At which biaxial strain in its plane does the mean nearest-neighbour distance of GeSe (single layer) reach 2.519 Å, within 0.001 Å? This is answered with PBEsol calculations in GPAW. The accessible settings are limited to -3, -1.5, 0, +1.5 and +3 %, and no intermediate values can be run.

Starting at 0 %, the result is 2.506 Å.

A second run at -1.5 % is needed, as the value is too low and one point does not show the direction. It gives 2.512 Å.

The last two runs, joined by a straight line, put the target near -3.2 %. -3 % is the closest available setting and gives 2.518 Å.

The search is complete, since this value is within the tolerance.

Listed in the following table are all runs, in the order they were made.

```
strain (%)  mean nearest-neighbour distance (Å)
0                                         2.506
-1.5                                      2.512
-3                                        2.518
```